We search 9 crystals of space group P-4m2 for an elastic constant C33 of 81.10 GPa within 3.00 GPa, running PBE+D3(BJ) in VASP on one candidate after another.

The table below lists the formation energy of each candidate from earlier calculations.

\begin{tabular}{lr}
\hline
candidate & formation energy (eV/atom) \\
\hline
ZnHgI4 & -0.6935 \\
SiGeS4 & -0.5433 \\
HgICl & -0.5927 \\
Al2BiAs & -0.0581 \\
SiPbS4 & -0.2646 \\
Al2SbAs & -0.2129 \\
HgIBr & -0.5870 \\
MgHgI4 & -0.9153 \\
CdHgI4 & -0.6989 \\
\hline
\end{tabular}

For crystals of space group P-4m2, earlier results link a higher formation energy to a higher elastic constant C33 in most cases, and the search follows this trend. We start with MgHgI4, which gives 14.77 GPa. Too low. The next choice is SiPbS4, with a higher formation energy of -0.2646 eV/atom, and it returns 27.39 GPa. To raise the value, we pick a crystal with a higher formation energy, Al2BiAs at -0.0581 eV/atom. It gives 82.72 GPa. That result matches the target within the tolerance, and this crystal is the one the search looks for.